### Matching a wanted surface energy within films with (010) faces that contain tantalum

Which of these 8 films with (010) faces that contain tantalum comes to a surface energy of 1.65 J/m², within 0.02 J/m²? Each is calculated in turn with EAM using LAMMPS.

The candidates and their mean nearest-neighbour distances, as found in earlier calculations, are these:

| candidate | crystal structure | film | mean nearest-neighbour distance (Å) |
|---|---|---|---|
| TiTa(010) | Cmmm | 13.9 Å | 2.81 |
| TiTa3(010) | Cmmm | 7.0 Å | 2.81 |
| Ta2W(010) | Fmmm | 4.6 Å | 2.74 |
| TaW6(010) | Fmmm | 9.0 Å | 2.73 |
| Ta2WMo2(010) | Cm | 4.5 Å | 2.70 |
| Ta2WMo3(010) | Amm2 | 6.9 Å | 2.73 |
| Ta2Mo3(010) | Fmmm | 9.2 Å | 2.74 |
| Ta3Mo2(010) | Fmmm | 9.2 Å | 2.76 |

Within films with (010) faces that contain tantalum, earlier results link a larger mean nearest-neighbour distance to a lower surface energy in most cases. This points the search to the next candidate.

The calculation for Ta2WMo2(010), the first candidate, gives 2.18 J/m². Since the value exceeds the target, Ta3Mo2(010) follows, with a larger mean nearest-neighbour distance of 2.76 Å. It yields 2.05 J/m². Too high. The next candidate should have a larger mean nearest-neighbour distance, so we take TiTa(010) (2.81 Å). Its result is 1.65 J/m². The search stops here, since this crystal meets the requirement. It took three runs.